The question is at which biaxial strain in the (001) plane the band gap of CdTe (zinc blende) reaches 1.349 eV, within 0.006 eV. I answered it with calculations using G0W0@PBE in VASP 6.6.1. All calculations start from structures already relaxed with PBEsol. As for the grid, it covers 0, +0.5, +1 and +1.5 % and nothing in between, since no other settings could be run.

The first run, at 0 %, gives 1.389 eV.

With the first run at the end of the range already too high, the search could only move one way. Running +1 % gave 1.306 eV.

Drawing a straight line through the last two points puts the target near +0.48 %. At +0.5 %, the closest setting available, the result is 1.345 eV.

With that, the target is met within tolerance and no further runs are needed.

The full list of runs, kept in the order they were carried out, is below.

```
strain (%)  band gap (eV)
0                   1.389
1                   1.306
0.5                 1.345
```